### A worked search: ionisation energy across films with (001) faces

The task is to find which of 10 films with (001) faces has an ionisation energy of 5.660 eV, within 0.200 eV. We shall calculate the ionisation energy with HSE06 in VASP, taking one candidate after another. Note for beginners: the structures were not relaxed with the same method. That step was done beforehand with PBE.

Before we begin, it helps to look at the band gap of each candidate, known from earlier calculations.

```
candidate     crystal structure                    film  band gap (eV)
SnSe(001)             rock salt                  12.1 Å          0.845
Rb2KF3(001)                   –  8 Å, Rb at the surface          6.073
ScAlO3(001)                Pnma                   9.9 Å          5.140
Si2GeO6(001)                  –  8 Å, Ge at the surface          2.863
Ru2SiGe(001)               P2_1                   9.7 Å          0.415
KNa2F3(001)                   –  8 Å, Na at the surface          6.614
ZrSiO4(001)              I4_1/a                  10.6 Å          5.670
SiO2(001)              P4_12_12                   7.1 Å          5.264
Ge(001)                P4_32_12         5.3 Å, H-capped          2.518
AlPO4(001)                 P2_1                   4.5 Å          7.311
```

For films with (001) faces, earlier results suggest that the ionisation energy is mostly higher where the band gap is larger. This is our guide in choosing the next candidate.

1. First, Si2GeO6(001): the calculation gives 7.587 eV.
2. That is too high, so we pick a crystal with a smaller band gap: Ru2SiGe(001), whose band gap is 0.415 eV. It gives 4.923 eV.
3. Fitting a straight line to the last two results, we expect the target near a band gap of 1.092 eV. We try SnSe(001), the nearest remaining candidate at 0.845 eV, and get 4.387 eV.
4. For SnSe(001), the result moved away from the target, not towards it. The band gap clearly does not tell the whole story, so the search goes on. We are below the target, so we go to Ge(001), whose band gap is larger at 2.518 eV. This gives 5.650 eV.

That falls within the tolerance, so the search among the crystals is complete.